**Matching a target lattice parameter a within crystals of space group P31m that contain tin**

Using GFN1-xTB in tblite, I calculate the lattice parameter a of 10 crystals of space group P31m that contain tin one at a time until one reaches 7.18 Å within 0.03 Å. Below, each candidate is listed with its mean atomic mass, which I already have.

```
candidate	mean atomic mass (u)
Si6Ge5Sn	54
SiGe2Sn	73
Si5SnC6	28
Si2GeSn	62
SiGe8Sn3	80
Si6GeSn5	70
SiGe6Sn5	88
Ge18SnC5	62
Si5Ge4Sn3	66
Si5Sn	43
```

For crystals of space group P31m that contain tin, earlier results link a higher mean atomic mass to a larger lattice parameter a in most cases. I pick candidates with this in mind. The search begins with Si2GeSn. Its lattice parameter a is 7.13 Å. Too low, so I move to a higher mean atomic mass and pick Si5Ge4Sn3 (66 u). The result is 7.18 Å. This crystal meets the target, and I end the search.